The question considered here is the pressure at which ZrSnPb2O6 (R3m) attains a volume per atom of 13.372 Å³, with a tolerance of 0.030 Å³. Calculations with LDA, carried out in VASP 6.6.1, are used to answer it. Calculations are available only at 0, 2.5, 5 and 7.5 GPa.

A first calculation at 0 GPa yields 13.818 Å³. The value obtained so far is too high. Since pressure lowers the volume per atom, the next setting is 5 GPa, which gives 13.387 Å³. This result, 13.387 Å³ at 5 GPa, lies within the tolerance, and the search is concluded after two runs.